The aim is to find the biaxial strain in the (001) plane for which Al2NiCu (P4/mmm) has a volume per atom of 12.89 Å³, with a tolerance of 0.02 Å³. Each run is a calculation with PW91 in SIESTA. Results can be looked up for the settings 0, +1.2, +2.4 and +3.6 %, but not for any intermediate setting.

The search begins with a run at 0 %. The result is 12.75 Å³. At this point the result is too low. It is known that stretching a crystal usually gives it more volume. The search therefore continues with +2.4 %, and the value becomes 12.95 Å³. The last two runs, joined by a straight line, point to about +1.7 %. The nearest available setting is +1.2 %. It gives 12.86 Å³. The search ends without a match. Between +1.2 % and +2.4 % the result crosses 12.89 Å³, yet both miss the tolerance. +1.2 % comes closest, giving 12.86 Å³. By linear interpolation, the target would be reached near +1.6 %.